The aim here is to find the share of Sr replaced by Ba at which the lattice parameter b of Sr2SnO4 (Cmce) reaches 12.7979 Å, within 0.0400 Å. Calculations with r2SCAN in VASP provide the answer. Because runs can only be performed at 0, 25, 50, 75 and 100 %, the question comes down to choosing among these settings.

The search begins at 0 %, where the result is 12.5678 Å. The search began at the edge of the range, where the result turned out too low. That narrowed the options to settings on one side only, and the following run, with 25 %, gives 12.7708 Å. This result is close enough to the target of 12.7979 Å, and the search stops.